## Thickness of a film with (110) faces as a control on the surface energy of ScAuSn (half-Heusler)

The task: find the thickness of a film with (110) faces at which ScAuSn (half-Heusler) has a surface energy of 1.317 J/m², within 0.008 J/m². We calculate with PBEsol in VASP 6.6.1. Here the calculation accepts only a few settings, namely 4.5, 6.8, 9.1 and 11.3 Å.

We begin at 11.3 Å, which gives 1.473 J/m².

Our first choice is the setting at one end of the range, and the result is too high. Only one side is left to search. We continue with 9.1 Å, which gives 1.454 J/m².

The last step goes the right way but not far enough, so we move on to 4.5 Å. It gives 1.315 J/m².

That meets the target: at 4.5 Å the value is 1.315 J/m².